# Which value of the biaxial strain in the (010) plane brings ZnBeTeSe (Pmm2) to the wanted density

My goal was a density of 5.48 g/cm³ for ZnBeTeSe (Pmm2), within 0.01 g/cm³, by adjusting the biaxial strain in the (010) plane. I did the calculations in GPAW at the r2SCAN+D3(BJ) level. I can't choose the setting freely. The runs can be done at -3, -2, -1 and 0 % and at no other values.

My first run, at 0 %, gave 5.27 g/cm³.

The last result was too low, and since stretching a crystal usually lowers its density, -2 % was the sensible next setting. That run gave 5.41 g/cm³.

A straight line through the last two runs reaches the target at about -3.0 %. The nearest setting I could use was -3 %, and it gave 5.48 g/cm³.

This meets the target of 5.48 g/cm³ within the tolerance, and I ended the search after three runs.